Task: among 11 films with (001) faces that contain oxygen, find one with a surface energy of 0.551 J/m² to within 0.060 J/m². Candidates are calculated one after another with rigid-ion Morse in LAMMPS. Each candidate's mean nearest-neighbour distance is known from previous calculations and listed below.

| candidate | crystal structure | film | mean nearest-neighbour distance (Å) |
|---|---|---|---|
| Mg2ZnO3(001) | I4/mmm | 19.0 Å | 2.0986 |
| CaO(001) | rock salt | 7.2 Å | 2.3874 |
| MgTi2O5(001) | Cmcm | 15.0 Å | 1.8560 |
| BaO(001) | rock salt | 8.4 Å | 2.7506 |
| LiFeO2(001) | I4_1/amd | 4.2 Å | 2.0028 |
| MgZn2O3(001) | Immm | 18.0 Å | 2.0593 |
| ZrTiO4(001) | C2/m | 14.5 Å | 1.9438 |
| NiO(001) | rock salt | 4.1 Å | 2.0954 |
| SrO(001) | rock salt | 10.3 Å | 2.5726 |
| SrZnO2(001) | Pnma | 16.9 Å | 2.0934 |
| TiSiO4(001) | P2/c | 6.7 Å | 1.7634 |

Among films with (001) faces that contain oxygen, a larger mean nearest-neighbour distance mostly goes with a lower surface energy in earlier results. We use that to guide the choice.

First candidate: ZrTiO4(001), with a surface energy of 1.782 J/m². The last result is above the target, so the search moves to a larger mean nearest-neighbour distance. SrO(001), with 2.5726 Å, gives 0.590 J/m². That matches 0.551 J/m² within the tolerance, so this is our crystal.